Below, 11 crystals of space group I-4m2 that contain phosphorus are examined one at a time until one has an elastic constant C44 within 6.0 GPa of 34.1 GPa. Each elastic constant C44 is calculated with PET-MAD-S 1.6 in UPET. Earlier calculations give the volume per atom for every candidate, as shown in the following table.

| candidate | volume per atom (Å³) |
|---|---|
| Ga2InP3 | 21.96 |
| AlIn2SbP2 | 26.50 |
| Al3As2P | 22.10 |
| AlB2PN2 | 9.39 |
| In3Sb2P | 31.62 |
| AlIn2P3 | 23.86 |
| GaB2P3 | 14.19 |
| AlGa2As2P | 21.97 |
| Al2GaP3 | 20.43 |
| Al2GaAsP2 | 21.20 |
| B3PN2 | 7.60 |

The choice is guided by what earlier results show for crystals of space group I-4m2 that contain phosphorus: where the volume per atom is larger, the elastic constant C44 is mostly lower. First we calculate AlB2PN2, which gives 189.8 GPa. Since the result exceeds the target, the next choice is AlGa2As2P, whose volume per atom of 21.97 Å³ is larger. It yields 54.6 GPa. A straight line through the last two results puts the target at a volume per atom of about 23.88 Å³. Of the remaining candidates, AlIn2P3 comes nearest (23.86 Å³), and it gives 48.2 GPa. Drawing a straight line through the last two results, we expect the target near a volume per atom of 28.02 Å³. AlIn2SbP2, with 26.50 Å³, is the nearest remaining candidate and gives 35.5 GPa. That matches the target of 34.1 GPa, so this crystal is the one sought.